Target: a uniaxial stress of -2.4 GPa within 0.2 GPa for TiS (NiAs type). Variable: strain along [0001] under uniaxial stress. Calculations: PBE, Quantum ESPRESSO. Only the settings -1, -0.5, +0.5 and +1 % are available for calculation.

Run 1 (+0.5 %): 1.2 GPa.

It is known that more stretching needs more tensile stress. With the value too high, the search moves to -1 %, which gives -2.3 GPa.

The result lies within the tolerance around the target -2.4 GPa. The search stops after two runs.